# Crystals of space group R3m: selection by density

Among 11 crystals of space group R3m, one is sought whose density equals 6.10 g/cm³ within 0.20 g/cm³. Each candidate is calculated in turn with PET-OMAD-S in UPET. The table lists each candidate together with its mean atomic mass, which is already known.

```
candidate    mean atomic mass (u)
InBAsN                         54
Zr2Hf2Ti3N7                    56
GePb4TeSe4                    134
In4TeSeC2                      86
NiS                            45
Li2Sn2C3                       41
PdPtTe2                       139
MgRuP2                         47
TaNbC2                         74
HgCdTe2                       142
Ge2SnPb                       118
```

For crystals of space group R3m, earlier results show a general trend: where the mean atomic mass is higher, the density is mostly higher. This trend guides the choice.

For the first candidate, MgRuP2, the calculated density is 3.87 g/cm³. The result lies below the target, so the search turns to In4TeSeC2, whose mean atomic mass of 86 u is higher. Its calculated value is 6.20 g/cm³. This is close enough to the target of 6.10 g/cm³, and the search among the crystals ends here.